Calculations with PET-OMAD-S in UPET 0.3.1 were used to find the pressure at which Si5GeN8 (R-3m) has a volume per atom of 8.41 Å³, within 0.02 Å³. Runs can only be carried out at the following settings: 0, 3, 6, 9 and 12 GPa.

A first run was made at 0 GPa and gave 8.57 Å³. Because the result so far was too high and pressure lowers the volume per atom, 3 GPa was chosen next. It gave 8.49 Å³. By a linear estimate through the last two runs, about 6.0 GPa would be needed. At 6 GPa, the nearest setting available, 8.41 Å³ was obtained. With this result the target of 8.41 Å³ is reached within the tolerance, and the search was ended after three runs.